# Selecting a candidate by density from crystals of space group Cm

Question: which of 10 crystals of space group Cm has a density of 4.35 g/cm³, within 0.10 g/cm³? The density is calculated for one candidate at a time with PBEsol in VASP. Each candidate's mean atomic mass is available beforehand, as listed here.

| candidate | mean atomic mass (u) |
|---|---|
| Ba2Sn2Te3Se3 | 113.2 |
| Sc2Sb2Te3S3 | 81.2 |
| Al6GaInAs2P6 | 42.6 |
| Zn2CdHg3Te3S3 | 110.3 |
| Ga2In4As5P | 83.7 |
| Co4Cu | 59.9 |
| Ga5Sb4As | 91.1 |
| AlIn2Sb3 | 103.7 |
| Mg5HgTe5S | 82.7 |
| ScAl3Ga2N6 | 29.1 |

Among crystals of space group Cm, a higher mean atomic mass has mostly gone with a higher density in earlier results, and the search uses this as a guide.

1. Starting with Zn2CdHg3Te3S3 gives a density of 6.65 g/cm³.
2. With the result too high, the search moves to Sc2Sb2Te3S3, whose mean atomic mass is 81.2 u, a lower value. It yields 5.04 g/cm³.
3. From the last two results, a linear estimate calls for a mean atomic mass of roughly 68.7 u. Next is Co4Cu, with 59.9 u, returning 9.44 g/cm³.
4. The result for Co4Cu moved away from the target, against the rule of thumb, so mean atomic mass is not all that counts. The search continues. With the result too high, the search moves to ScAl3Ga2N6, whose mean atomic mass is 29.1 u, a lower value. It yields 4.26 g/cm³.

This is the crystal the search was looking for, so it ends here.